We want to find which of 16 crystals that contain nickel has a maximum zone-centre phonon frequency without LO shift of 239.83 cm⁻¹, within 10.00 cm⁻¹. We calculate the maximum zone-centre phonon frequency without LO shift for one candidate at a time with r2SCAN in GPAW 26.7.0.

Each candidate's mean nearest-neighbour distance is known from earlier calculations. The values are as follows.

| candidate | mean nearest-neighbour distance (Å) |
|---|---|
| ZnNi (P4/mmm) | 2.4862 |
| In2Ni (antifluorite) | 2.6663 |
| LiAl2Ni (Heusler) | 2.5320 |
| NiSi2 (fluorite) | 2.3365 |
| YNiBi (half-Heusler) | 2.7917 |
| CoNiSi4 (P4/mmm) | 2.3072 |
| NiMo (P4/mmm) | 2.6215 |
| Li2InNi (F-43m) | 2.6695 |
| NiPt (CsCl type) | 2.5652 |
| NiIrSi4 (P4/mmm) | 2.3723 |
| NiH (rock salt) | 1.8426 |
| ZrNiSn (half-Heusler) | 2.6469 |
| NiCuPt (half-Heusler) | 2.4284 |
| AlNi (CsCl type) | 2.4822 |
| Ni3Au (Cu3Au type) | 2.5997 |
| NiSb (NiAs type) | 2.5833 |

Earlier results show a trend for crystals that contain nickel. When their mean nearest-neighbour distance is larger, their maximum zone-centre phonon frequency without LO shift is mostly lower, so I let this guide the choice. We begin the search with CoNiSi4. Its maximum zone-centre phonon frequency without LO shift comes out as 436.24 cm⁻¹. With the result above the target, we turn to a larger mean nearest-neighbour distance. The candidate In2Ni has a mean nearest-neighbour distance of 2.6663 Å and gives 179.93 cm⁻¹. A linear estimate from the last two results points to a mean nearest-neighbour distance of about 2.5824 Å. NiSb comes closest among those left, with 2.5833 Å, and gives 258.33 cm⁻¹. From a linear estimate based on the last two results, we expect the target near a mean nearest-neighbour distance of 2.6029 Å. The nearest remaining candidate is Ni3Au, at 2.5997 Å, which yields 250.93 cm⁻¹. To bring the result down, we look for a crystal with a larger mean nearest-neighbour distance. NiMo, at 2.6215 Å, gives 241.96 cm⁻¹. This ends the search: NiMo gives 241.96 cm⁻¹, close enough to the target, after five runs.